**TiGa (P4/mmm): adjusting strain along [001] under uniaxial stress to obtain a required transverse strain**

For TiGa (P4/mmm), the question is which strain along [001] under uniaxial stress yields a transverse strain of 0.50 %, within 0.09 %. The answer is sought through MACE-MPA-0 calculations performed with MACE. The runs were restricted to -2.4, -1.2, +1.2 and +2.4 %, and no other settings can be evaluated.

At -2.4 %, the initial calculation yields 0.93 %. At this stage the result is too high. It is known that a crystal that is stretched in one direction usually shrinks across it. The search therefore moves to -1.2 %, where the value is 0.46 %.

This meets the target within the tolerance. The search concludes after two runs. An interpolation between the runs places the exact value of 0.50 % at approximately -1.30 %.